At which biaxial strain in the (11-20) plane does the volume per atom of GeTe (R3m) come to 26.385 Å³, within 0.050 Å³? We answer this with calculations using LDA in CP2K. Runs are possible only at -0.8, 0, +0.8 and +1.6 %, and the search therefore stays within this set.

At 0 %, the first calculation yields 26.081 Å³. The current value is too low. Since stretching a crystal usually gives it more volume, the search moves to +0.8 %, which gives 26.405 Å³.

This lies within the tolerance, and the search ends after two runs. Interpolating between the runs, we place exactly 26.385 Å³ at about +0.751 %.